At which biaxial strain in the (001) plane does the density of GaP (zinc blende) come to 4.138 g/cm³? The answer is found by calculations with PBE in VASP. A deviation of up to 0.010 g/cm³ is accepted. Only the settings -3, -2, -1 and 0 % are available for runs.

At 0 %, the first run gives 4.012 g/cm³. The value so far is too low. Since stretching a crystal usually lowers its density, the next setting is taken from the side this points to. That setting is -2 %. It gives 4.109 g/cm³. Fitting a straight line to the last two runs gives an estimate of -2.6 %. The run is made at -3 %, the nearest available setting. The result is 4.160 g/cm³. The search ends without a match. The settings -3 % and -2 % are adjacent, and their results bracket the target of 4.138 g/cm³. Neither is close enough. The nearest result is 4.160 g/cm³, from -3 %. Interpolating linearly between them gives about -2.6 %.